The task is to find the strain along [110] under uniaxial stress that brings the volume per atom of SrSnBi2 (I4/mmm) to 30.06 Å³ within 0.02 Å³. I use PBEsol in VASP for each run. Only the following settings can be computed: -1.6, -0.8, 0, +0.8 and +1.6 %.

My first calculation is at 0 %, and the result is 30.23 Å³. With the value too high, I use the fact that stretching a crystal usually gives it more volume and pick −0.8 % next. This gives 30.15 Å³. I draw a straight line through the last two results. It meets the target near −1.70 %, so I run at −1.6 %, the closest setting, and get 30.06 Å³. That is close enough to the target of 30.06 Å³, and I stop.

For reference, here are all the runs described above, in the order they were carried out.

| strain (%) | volume per atom (Å³) |
|---|---|
| 0 | 30.23 |
| −0.8 | 30.15 |
| −1.6 | 30.06 |